## Tuning the transverse strain of HfSe2 (CdI2 type) by strain along [11-20] under uniaxial stress

Target: a transverse strain of -0.25 % for HfSe2 (CdI2 type), within 0.03 %. The setting varied is strain along [11-20] under uniaxial stress, and the transverse strain is calculated with PET-MAD-S 1.6+D3(BJ) using UPET. Only the following settings can be checked: -1.6, -0.8, +0.8 and +1.6 %.

A first calculation at -1.6 % returns 0.25 %. So far the value is too high, and a crystal that is stretched in one direction usually shrinks across it. On that basis +0.8 % is next. Outcome: -0.16 %. Drawing a straight line through the last two results puts the target near +1.33 %. At +1.6 %, the nearest setting available, the result is -0.32 %. The search ends without a match. The target of -0.25 % lies between the results for +0.8 % and +1.6 %, two neighbouring settings, but neither is within tolerance. The closest is +1.6 %, with -0.32 %. A straight line between the two results reaches the target at about +1.25 %.